Calculations with r2SCAN in VASP 6.6.1 are used to find the share of I replaced by Br at which the lattice parameter a of Cd2I3Cl (single layer) equals 7.99 Å to within 0.02 Å. Only the settings 0, 33.3, 50, 83.3 and 100 % were available for the runs.

The first run, at 50 %, gives 8.12 Å. Since the value is too high and one run alone cannot show the direction, a second run follows at 0 %, giving 8.35 Å. A straight line through the last two runs reaches the target at about 78 %. The nearest available setting is 83.3 %, and it gives 8.00 Å. With this value inside the tolerance, the search is complete after three runs.